### Which of the crystals that contain tin has the wanted effective hole mass

Candidates: 11 crystals that contain tin. Wanted: an effective hole mass of 0.45 mₑ, tolerance 0.09 mₑ. The effective hole mass is computed candidate by candidate with PBEsol in VASP.

The following table gives the minimum direct gap of each candidate. All values come from earlier calculations.

```
candidate            minimum direct gap (eV)
Sn2Sb2O7 (Fd-3m)                        2.23
Mg2SnS3 (Immm)                          1.04
Ge3SnO8 (C2/m)                          1.21
SiGe2SnO8 (P3m1)                        2.72
BaSrHfSnO6 (P4/nmm)                     2.47
Si5SnC6 (R3)                            2.50
Mg2Sn2SeS3 (Pm)                         0.59
ZrHfSn2O6 (P4mm)                        2.01
Cs2BaSnBr5Cl (Amm2)                     1.89
TiSnO3 (Amm2)                           1.86
MgSn3O4 (Pm)                            1.12
```

Known trend for crystals that contain tin: minimum direct gap and effective hole mass mostly rise together. The choice of candidates follows this.

The search starts with Cs2BaSnBr5Cl, which gives 0.34 mₑ. The value is too low, so the search moves to a larger minimum direct gap. Sn2Sb2O7 has 2.23 eV, and its result is 2.54 mₑ. The value is too high, so the search moves to a smaller minimum direct gap. ZrHfSn2O6 has 2.01 eV, and its result is 0.50 mₑ. Done. ZrHfSn2O6, with 0.50 mₑ. Total: three runs.